Debye temperature search among crystals of two elements

Candidates: 8 crystals of two elements. Target Debye temperature 289.0 K ± 9.0 K. One calculation per candidate, PET-OMAD-S, UPET 0.3.1.

Earlier calculations give the following volume per atom for the candidates.

| candidate | volume per atom (Å³) |
|---|---|
| Pd3Si2 (P-3m1) | 14.764 |
| CaF2 (fluorite) | 13.262 |
| CuPd3 (Cu3Au type) | 13.809 |
| BaPd2 (cubic Laves) | 20.741 |
| PbS (rock salt) | 25.738 |
| WP (WC type) | 14.239 |
| BaSe3 (P-42_1m) | 27.123 |
| Al3Cu (Cmmm) | 14.677 |

Among crystals of two elements, those with a larger volume per atom have mostly had a lower Debye temperature in earlier results, so the search uses volume per atom as a guide.

1. Start with PbS: 203.5 K.
2. To bring the result up, BaPd2 is calculated next, with a smaller volume per atom of 20.741 Å³. It gives 214.7 K.
3. This is too low, so the next candidate has a smaller volume per atom: Pd3Si2, with 14.764 Å³. It gives 240.1 K.
4. Below target, so smaller volume per atom next: CuPd3, volume per atom 13.809 Å³, gives 286.9 K.

This is the crystal sought. Search closed.